**Screening crystals that contain niobium for a target formation energy**

We have 16 crystals that contain niobium. We want one with a formation energy of -3.062 eV/atom, give or take 0.100 eV/atom. Each candidate is calculated in turn, using PBEsol in GPAW.

Below is the known mean atomic mass of each candidate.

| candidate | mean atomic mass (u) |
|---|---|
| TiNbMo2O8 (Immm) | 38 |
| TaNbVTe6 (Cm) | 121 |
| ZrTiNbN3 (P3m1) | 46 |
| TaNbV2O8 (Imm2) | 42 |
| LuNbO4 (Cmmm) | 55 |
| TaNbCo2Ru2 (Imm2) | 99 |
| Ti5Nb (Pmm2) | 55 |
| Zr3NbC4 (Cmmm) | 52 |
| TaNbAs2O8 (Pm) | 46 |
| Ti5Nb2NiSi8 (Pm) | 44 |
| NbCo6Si2Ge4 (P-6m2) | 61 |
| Ta10NbV (C2/m) | 163 |
| ScNbO4 (Pmn2_1) | 34 |
| BaNbO3 (P6_3/mmc) | 56 |
| Nb6InCd (Pm-3) | 98 |
| Ba2NbSbTe6 (P-3m1) | 125 |

For crystals that contain niobium, past results show a trend. When the mean atomic mass is higher, the formation energy is mostly higher as well. We let this guide the search. We start with TaNbCo2Ru2. The result is -0.144 eV/atom. Above the target, so the next candidate should have a lower mean atomic mass. ScNbO4, at 34 u, gives -3.056 eV/atom. We have found the crystal we were looking for. The search is over.